For YAl3O6 (R3), the share of Al replaced by Sc is sought at which the maximum zone-centre vibration frequency comes to 755.7 cm⁻¹, with a tolerance of 7.0 cm⁻¹. The runs are MACE-MPA-0+D3(BJ) calculations performed in MACE 0.3.16. The set of settings at which runs are possible is limited to 0, 33.3, 66.7 and 100 %.

The first run, at 66.7 %, gives 649.4 cm⁻¹. The value falls short of the target. Since one run does not indicate the direction of change, a second calculation is made at 100 %. It gives 625.7 cm⁻¹. Since the last step went the wrong way, the setting is moved to the opposite side, to 33.3 %, where the value is 710.9 cm⁻¹. The change was in the right direction but insufficient, so the next run is made further on, at 0 %. It yields 759.4 cm⁻¹. Since this is within the tolerance, the search terminates here, having required four runs.

The runs described above are listed below in the order in which they were performed.

| share replaced (%) | max. vibration at Γ (cm⁻¹) |
|---|---|
| 66.7 | 649.4 |
| 100 | 625.7 |
| 33.3 | 710.9 |
| 0 | 759.4 |